**Finding the biaxial strain in the (001) plane that gives Ta2WC3 (C2/m) a chosen density**

For Ta2WC3 (C2/m), we search for the biaxial strain in the (001) plane that gives a density of 15.247 g/cm³ within 0.020 g/cm³. The calculations use PBEsol in the unnamed plane-wave code. Only the settings -1, -0.5, 0, +0.5 and +1 % are open to calculation.

A first calculation at 0 % gives 15.055 g/cm³.
So far the result is too low, and stretching a crystal usually lowers its density. The search therefore continues with -0.5 % and obtains 15.148 g/cm³.
The last two runs, joined by a straight line, point to about -1.03 %. At -1 %, the nearest available setting, the result is 15.239 g/cm³.
This lies within the tolerance of the target, so the search ends.